The aim is to find the biaxial strain in the (0001) plane at which the effective hole mass of Mo2TeSe3 (P3m1) reaches 1.56 mₑ, to within 0.03 mₑ. The effective hole mass is calculated with LDA in Quantum ESPRESSO. Calculations are available only at the following settings: -1.5, -0.75, 0, +0.75 and +1.5 %.

At 0 %, the first run yields 1.20 mₑ.

Too low so far. To find out which way to move, a second run is made at +1.5 %, and it yields 0.99 mₑ.

This is further from the target than before, so -1.5 %, in the opposite direction, is tried next. It gives 1.58 mₑ.

The result agrees with the target of 1.56 mₑ within the tolerance, so the search stops here.

By interpolation, the value would be exactly 1.56 mₑ at about -1.421 %.

Below, the runs set out above are listed in full, in the order in which they were made.

```
strain (%)	hole mass (mₑ)
0	1.20
1.5	0.99
-1.5	1.58
```